Candidates for a given band gap among crystals of space group I4_1md that contain oxygen

The question addressed is which of 10 crystals of space group I4_1md that contain oxygen has a band gap of 1.40 eV, within 0.10 eV. The band gap is calculated one candidate at a time with LDA in SIESTA. Earlier calculations provide the formation energy of every candidate, as shown below.

| candidate | formation energy (eV/atom) |
|---|---|
| IrRuO4 | -1.465 |
| HfTiO4 | -3.735 |
| SiGeO4 | -2.599 |
| VSiO4 | -3.017 |
| HfSiO4 | -3.379 |
| TiSiO4 | -3.348 |
| AlIrO4 | -2.149 |
| SnSiO4 | -2.475 |
| GaIrO4 | -1.595 |
| HfVO4 | -3.337 |

Among crystals of space group I4_1md that contain oxygen, a higher formation energy has mostly been found together with a smaller band gap in earlier results. The choice of the next candidate is guided by this.

1. A first calculation was made for HfTiO4, giving 2.35 eV.
2. The last result lies above the target, which points to a crystal with a higher formation energy. HfVO4, at -3.337 eV/atom, produces 0.00 eV.
3. Drawing a straight line through the last two results gives a formation energy of about -3.574 eV/atom for the target. Among those left, HfSiO4 (-3.379 eV/atom) is nearest, and it yielded 3.13 eV.
4. That is too high, so the next candidate should have a higher formation energy: TiSiO4, with a formation energy of -3.348 eV/atom. It gives 1.43 eV.

This crystal is therefore taken to be the one sought, and the search is concluded after four runs.